## Candidate search by volume per atom across crystals of space group P3m1

This memo reports a search among 11 crystals of space group P3m1 for one with a volume per atom of 16.8 Å³, to within 0.6 Å³. Candidates are calculated one after another with PBEsol using VASP.

Listed below is the mean atomic mass of each candidate, known in advance.

| candidate | mean atomic mass (u) |
|---|---|
| AlIn4BAs6 | 78.9 |
| CdCu3Se2S2 | 65.6 |
| AlBN2 | 16.5 |
| Be3HgSeS3 | 50.3 |
| AlGa2SbN2 | 52.7 |
| Ni2PCl | 46.0 |
| Cd4HgS5 | 81.1 |
| GaCdCuO3 | 48.9 |
| ZrSi2Ge3 | 60.9 |
| Au4Pd5Sn3 | 139.7 |
| ScAl2N3 | 23.5 |

Guided by earlier results for crystals of space group P3m1, where a higher mean atomic mass mostly came with a larger volume per atom, the search picks candidates accordingly. Starting with GaCdCuO3 gives a volume per atom of 11.0 Å³. That is too low, so a crystal with a higher mean atomic mass is next: Cd4HgS5, with a mean atomic mass of 81.1 u. It gives 25.0 Å³. The next choice follows a straight line through the last two results, which reaches the target at a mean atomic mass near 62.2 u. Nearest remaining is ZrSi2Ge3 (60.9 u), with 23.5 Å³. Next, Be3HgSeS3, picked for its lower mean atomic mass of 50.3 u because the last value was too high. It returns 17.3 Å³. The crystal meets the requirement, so no further candidates are checked. Total: four runs.